### Locating a target minimum optical phonon frequency among crystals of space group Cm

Which of 11 crystals of space group Cm has a minimum optical phonon frequency of 120.5 cm⁻¹, within 4.0 cm⁻¹, was determined by calculating the minimum optical phonon frequency of the candidates one by one with PET-OMat-S in UPET 0.3.1. Values of the bulk modulus are available from earlier calculations for all candidates and are collected in the following table.

```
candidate     bulk modulus (GPa)
WMo2C3                       355
Al5BP6                        90
CrNi10W                      207
HfVO4                        137
TaSi4C5                      200
Ag2HgSiTeSe3                  42
Bi3As                         38
Ta2NbW3C6                    323
ScAl3Ga2N6                   170
Na2Au2GePb                    40
Ge13C3                        73
```

For crystals of space group Cm, earlier results indicate that the minimum optical phonon frequency is mostly higher when the bulk modulus is higher. This relation was applied in selecting the candidates. Initially, Na2Au2GePb was calculated, and its minimum optical phonon frequency was found to be 39.3 cm⁻¹. The result lay below the target. Accordingly, a candidate with a higher bulk modulus was selected, namely CrNi10W (207 GPa), which gave 90.0 cm⁻¹. Fitting a straight line to the last two results pointed to a bulk modulus of about 307 GPa. Next was Ta2NbW3C6, with 323 GPa, the nearest available. Result: 121.3 cm⁻¹. With this value, the crystal sought was found, and no further candidates were examined.